This search covers 10 crystals of space group Cm that contain nitrogen. The aim is an estimated Vickers hardness of 13.1 GPa, within 0.3 GPa, calculated with PET-OMat-S in UPET 0.3.1, one crystal after another. Earlier calculations give the mean nearest-neighbour distance for each candidate, listed in the table below.

```json
[
  {"candidate": "Ga3InAsN3", "mean nearest-neighbour distance (Å)": 2.07},
  {"candidate": "AlGa3In2N6", "mean nearest-neighbour distance (Å)": 1.98},
  {"candidate": "Al3In3P2N4", "mean nearest-neighbour distance (Å)": 2.07},
  {"candidate": "Al2Ga2PN3", "mean nearest-neighbour distance (Å)": 2.00},
  {"candidate": "GaIn2As2N", "mean nearest-neighbour distance (Å)": 2.23},
  {"candidate": "Al3Ga3P2N4", "mean nearest-neighbour distance (Å)": 2.01},
  {"candidate": "B4PN3", "mean nearest-neighbour distance (Å)": 1.62},
  {"candidate": "Al2GaIn3N6", "mean nearest-neighbour distance (Å)": 1.98},
  {"candidate": "Al4Ga4AsN7", "mean nearest-neighbour distance (Å)": 1.94},
  {"candidate": "In4As2PN", "mean nearest-neighbour distance (Å)": 2.42}
]
```

The choice follows a trend from earlier results: in crystals of space group Cm that contain nitrogen, the mean nearest-neighbour distance and estimated Vickers hardness mostly move in opposite directions, so a larger mean nearest-neighbour distance points to a lower estimated Vickers hardness.

Starting candidate Al2GaIn3N6. Result: 11.9 GPa.

That is too low, so we move to a crystal with a smaller mean nearest-neighbour distance: Al4Ga4AsN7, at 1.94 Å. It gives 13.0 GPa.

That matches 13.1 GPa, and the search ends with this crystal after two runs.